Which of the crystals that contain boron has the wanted density

Problem: which of 13 crystals that contain boron has a density of 4.757 g/cm³, to within 0.200 g/cm³? We calculate the density with LAK in VASP, one candidate at a time.

The following table gives the known mean atomic mass of each candidate.

| candidate | structure | mean atomic mass (u) |
|---|---|---|
| In2BN3 | P3m1 | 47.08 |
| BP | zinc blende | 20.89 |
| GaBAs2 | P-4m2 | 57.59 |
| AlIn2BN4 | Cm | 40.43 |
| Sc3TlB | Pm-3m | 70.01 |
| HfNbB4 | P6/mmm | 52.44 |
| LaB6 | Pm-3m | 29.11 |
| CoB | CsCl type | 34.87 |
| GaBPN | Pmc2_1 | 31.38 |
| Al2BAs3 | I-4m2 | 48.26 |
| ScB2 | P6/mmm | 22.19 |
| GaBPN | P3m1 | 31.38 |
| MgB2 | P6/mmm | 15.31 |

Previous results for crystals that contain boron indicate that the density is mostly higher when the mean atomic mass is higher. That helps us choose among the candidates.

The first calculation, for Sc3TlB, gives 5.494 g/cm³.

That is too high, so the next candidate has a lower mean atomic mass: HfNbB4, with 52.44 u. It gives 8.918 g/cm³.

The result for HfNbB4 moved away from the target, against the rule of thumb. So the mean atomic mass is not all that counts, and we continue the search. Since that's too high, we look for a lower mean atomic mass. For MgB2 the mean atomic mass is 15.31 u, and the result is 2.686 g/cm³.

Fitting a straight line to the last two results points to a mean atomic mass of about 27.65 u. The nearest candidate left is LaB6 with 29.11 u, and we find 4.669 g/cm³.

The search ends here, since this is the crystal we wanted.